# A worked example: screening crystals that contain titanium by mean nearest-neighbour distance

The task is to pick, from 12 crystals that contain titanium, a crystal whose mean nearest-neighbour distance is 2.76 Å, give or take 0.02 Å. Each candidate is calculated in turn with LDA, using SIESTA 5.4.2.

The following table gives the mean atomic mass of each candidate. These values are known before the search begins.

```
candidate	structure	mean atomic mass (u)
HfTiPb2O6	I4mm	74
ZrTiN2	P4/mmm	42
TiGePTe2	R3m	81
Ti7C2N5	C2/m	31
ZrTiSn2Se8	P2/m	84
TiTa2W	Heusler	148
ZrTiSi2	Pmn2_1	49
ZrTi3Si3Ge	Pm	49
ZrTiSe4	P-4m2	76
LiTi3Se6	P-3m1	62
TiPbSeC	P3m1	87
Ti4Pb2O9F2	C2/m	46
```

Earlier results for crystals that contain titanium show that those with a higher mean atomic mass mostly have a larger mean nearest-neighbour distance as well. We can use this to guide our choice among the candidates.

We start with ZrTiN2, whose mean nearest-neighbour distance comes out as 2.19 Å.

Since the value is too low, a crystal with a higher mean atomic mass is chosen next. This is TiPbSeC, with 87 u, and it gives 2.21 Å.

Too low, so next comes TiTa2W with a higher mean atomic mass of 148 u, giving 2.76 Å.

This matches the target of 2.76 Å, so this crystal is the one we were looking for. The search took three runs.